**Dependence of the transverse strain of MgSiSbN (P3m1) on the strain along [0001] under uniaxial stress and search for a target value**

The strain along [0001] under uniaxial stress at which the transverse strain of MgSiSbN (P3m1) reaches 0.27 %, within 0.03 %, is determined from calculations with PBEsol in Quantum ESPRESSO 7.5. The settings accessible to the calculations are restricted to -2, -1, +1 and +2 %.

At +1 %, a value of -0.14 % is obtained. The last value was found to be too low. This points to the side of -2 %, because a crystal that is stretched in one direction usually shrinks across it, and a value of 0.28 % was obtained with that setting.

This is within the tolerance of the target, 0.27 %, and the search was ended after two runs. Interpolating between the results, a value of exactly 0.27 % corresponds to a setting of approximately -1.93 %.